## Search over share of Cl replaced by Br for a target band gap in MgZnCl4 (C2/m)

At what share of Cl replaced by Br does the band gap of MgZnCl4 (C2/m) come to 6.6 eV, within 0.1 eV? To answer this, we ran calculations with PBE0 in VASP at a sequence of settings. The structures used here were relaxed beforehand with PBE+D3(BJ). The set of settings we were able to run comprises 0, 37.5, 75 and 100 % and nothing else.

Our starting point was 37.5 %, where the calculation gave 5.8 eV. That was lower than wanted, but one run could not show which way to go, so we probed at 100 % as well and found 5.4 eV.

The value moved away from the target, so we went back past the earlier setting to 0 % and obtained 6.7 eV. That is close enough to the target of 6.6 eV, and no further runs were needed. By interpolation between the runs, exactly 6.6 eV corresponds to a setting of about 4.2 %.

The runs discussed in this report are summarised below, arranged in the order in which they were performed.

| share replaced (%) | band gap (eV) |
|---|---|
| 37.5 | 5.8 |
| 100 | 5.4 |
| 0 | 6.7 |